The search covers 12 crystals of three elements, of which one with a minimum direct gap of 4.2 eV, to within 0.2 eV, is required. Each candidate is calculated individually with optB86b-vdW in VASP. The crystal structures had been relaxed beforehand with r2SCAN. Each candidate is listed below with its mean atomic mass, which does not need to be calculated.

| candidate | structure | mean atomic mass (u) |
|---|---|---|
| ScGa3O6 | Cm | 35.0 |
| CsPbI3 | cubic perovskite | 144.2 |
| SrPbO3 | I4/mcm | 68.6 |
| LiSbO3 | R-3 | 35.3 |
| B3Sb2As | Imm2 | 58.5 |
| ScNbO4 | P2/c | 33.6 |
| Ge4Te3Se | C2/m | 94.0 |
| SiGe3O8 | P2/m | 31.2 |
| Ge2SiN4 | P2_1/m | 32.8 |
| ScOF | P2_1/c | 26.7 |
| Si3SnO8 | P1 | 27.6 |
| HfSnO4 | R-3m | 60.2 |

In earlier results for crystals of three elements, the mean atomic mass and the minimum direct gap mostly move in opposite directions, those with a higher mean atomic mass having a smaller minimum direct gap. This serves as a guide to the choice.

1. For ScOF, the first candidate, the calculation yields 4.6 eV.
2. To lower the result, the search moves to a higher mean atomic mass, selecting ScGa3O6 (35.0 u). The value obtained is 2.9 eV.
3. A linear estimate from the last two results suggests a mean atomic mass of roughly 28.7 u. Among the candidates left, Si3SnO8 (27.6 u) is nearest, and its calculation yields 3.8 eV.

The search concluded without a result after three runs. Taken together with the guiding criterion, the computed values indicate a mean atomic mass between 26.7 u and 27.6 u for the sought crystal, but no untried candidate lies within that range. Of the crystals studied, ScOF came nearest, with 4.6 eV.